Runs with PBEsol in Quantum ESPRESSO 7.5 determine the share of Se replaced by S at which In2TeSe (single layer) has a mean nearest-neighbour distance of 2.6890 Å, within 0.0020 Å. Only the settings 0, 25, 50, 75 and 100 % are available for this search.

The search begins at 25 %, which yields 2.7018 Å. That exceeds the target. To learn which way to go, a second run at 0 % follows and returns 2.7312 Å. The step went the wrong way, so the run at 50 %, on the other side, follows and gives 2.6879 Å. This meets the target: 50 % gives 2.6879 Å, after three runs.